Which of 13 crystals that contain zirconium has a density of 7.965 g/cm³, within 0.200 g/cm³? We calculate the density one candidate at a time with MACE-MPA-0 in MACE. Known values of mean atomic mass for the candidates are as follows.

```
candidate       structure  mean atomic mass (u)
Zr2Pt2Si3Ge          Pmm2                  91.2
Zr3NbO8              R-3m                  41.2
Zr2Ta3C5             C2/m                  78.5
ZrHfMoN3             I4mm                  67.9
MgZrAl2O6            Imm2                  26.5
ZrTeO        half-Heusler                  78.3
ZrHf4N5              Immm                  87.5
ZrNbN2              P-6m2                  53.0
ZrHfCrN3             I4mm                  60.6
BaZrNbPbO6       P4_2/mmc                  62.5
ZrHgN2               R-3m                  80.0
ZrCuN2               R-3m                  45.7
Zr2SiGeO8           I-4m2                  34.3
```

Among crystals that contain zirconium, previous calculations indicate that those with a higher mean atomic mass tend to have a higher density. The search uses this trend. The search begins with Zr2Ta3C5. Its calculated density is 11.005 g/cm³. The value is too high. Next comes ZrCuN2, with a lower mean atomic mass of 45.7 u, giving 6.898 g/cm³. Linear estimation gives a mean atomic mass of about 54.2 u for the target. Among the candidates left, ZrNbN2 lies nearest at 53.0 u, and its result is 7.719 g/cm³. A straight line through the last two results puts the target at a mean atomic mass of about 55.2 u. Of the remaining candidates, ZrHfCrN3 comes nearest (60.6 u) and gives 9.056 g/cm³. Within the candidate set, the search yields no hit. The expected mean atomic mass of the wanted crystal, inferred from the results and the guiding rule, lies between 53.0 u and 60.6 u. No untried candidate falls in this range. The closest computed value is 7.719 g/cm³, for ZrNbN2.